Target: a minimum direct gap of 0.33 eV for Mo2Te2SeS (P3m1), within 0.01 eV. Variable: biaxial strain in the (0001) plane. Method: LDA in CP2K. Structural relaxation was done in advance, with PBE+D3(BJ). For this search, runs are limited to -1.5, -0.75, 0 and +0.75 %.

A first calculation at 0 % gives 0.41 eV. The result exceeds the target, and one run gives no direction. The second run, at -1.5 %, yields 0.59 eV. The last two runs define a straight line that meets the target at about +0.67 %. At +0.75 %, the nearest setting available, the result is 0.33 eV. The value is within the tolerance. The search ends.